Using GPAW with r2SCAN, 11 crystals of space group Imm2 that contain sulfur are screened one at a time for a formation energy of -0.58 eV/atom, within 0.05 eV/atom. Known values of the volume per atom, from earlier calculations, are as follows.

| candidate | volume per atom (Å³) |
|---|---|
| BaSrSn2S6 | 24.972 |
| In4Cu4Se7S | 24.165 |
| Hf2SeS | 18.286 |
| TaNbCS | 13.424 |
| MgZn2Hg2S5 | 22.570 |
| Cd2HgTe2S | 31.773 |
| Ti2Cr2CuAgS8 | 18.407 |
| GaSbTeS2 | 30.871 |
| GeAs2Te2S2 | 25.122 |
| Zn2CdHg2S5 | 23.081 |
| Ti2SeS | 16.001 |

For crystals of space group Imm2 that contain sulfur, earlier results link a larger volume per atom to a higher formation energy in most cases. The choice of candidates follows that trend.

Starting with Ti2SeS gives a formation energy of -1.45 eV/atom. Since the result falls short, GeAs2Te2S2 is chosen for its larger volume per atom of 25.122 Å³. Result: 0.04 eV/atom. From the last two results, a linear estimate calls for a volume per atom of roughly 21.327 Å³. Next is MgZn2Hg2S5, with 22.570 Å³, returning -0.83 eV/atom. The next choice follows a straight line through the last two results, which reaches the target at a volume per atom near 23.303 Å³. Nearest remaining is Zn2CdHg2S5 (23.081 Å³), with -0.65 eV/atom. Next, In4Cu4Se7S, picked for its larger volume per atom of 24.165 Å³ because the last value was too low. It returns -0.57 eV/atom. The crystal meets the requirement, so no further candidates are checked. Total: five runs.